Which of these 14 crystals that contain phosphorus reaches an estimated Vickers hardness of 8.15 GPa (within 0.20 GPa)? We check one candidate after another with PET-OMAD-S calculations in UPET.

For each candidate, the formation energy is already known from earlier calculations:

```
candidate           formation energy (eV/atom)
In2AsP (Pmn2_1)                        -0.1982
Al5As2P3 (R3m)                         -0.5067
AlIn3As3P (Pm)                         -0.2574
AlGaIn4P6 (P3m1)                       -0.2670
Ga2BAs2P (Imm2)                        -0.1510
AlB2PN2 (P3m1)                         -0.6700
AlIn2SbP2 (I-4m2)                      -0.2151
In6AsPN4 (P3m1)                         0.0786
Al4SbP3 (P-43m)                        -0.4062
Al3Sb2P (Imm2)                         -0.2373
Al3Ga2InAs3P3 (P1)                     -0.3844
Al2In3P5 (I-4m2)                       -0.3348
In4B2Sb3P3 (P3m1)                       0.1154
Al8AsP7 (Cm)                           -0.2797
```

To choose among the candidates, we lean on earlier results for crystals that contain phosphorus. In those, a higher formation energy mostly came with a lower estimated Vickers hardness. The first candidate, AlB2PN2, gives 18.43 GPa. To bring the value down, we choose a crystal with a higher formation energy, namely Ga2BAs2P (-0.1510 eV/atom). The result is 8.15 GPa. So this crystal matches within the tolerance, and the search stops here.